Target ionisation energy of GeO2 (rutile) via control of thickness of a film with (100) faces

Target: ionisation energy of GeO2 (rutile) equal to 8.393 eV, tolerance 0.010 eV. Variable: thickness of a film with (100) faces. Method: PBE. Program: GPAW 26.7.0. Prior to these calculations, all structures were relaxed with PBEsol. Runs are available only at the following settings: 4.4, 6.6, 8.9 and 11.1 Å.

The first run is made at 11.1 Å and gives 8.148 eV. The initial run, at the outermost available setting, gave a value that is too low. One side of the range is left. 6.6 Å is tried next and yields 8.271 eV.

The last step went in the right direction but not far enough. The next run is at 4.4 Å, further on, and gives 8.387 eV. The tolerance is met. No further runs are made.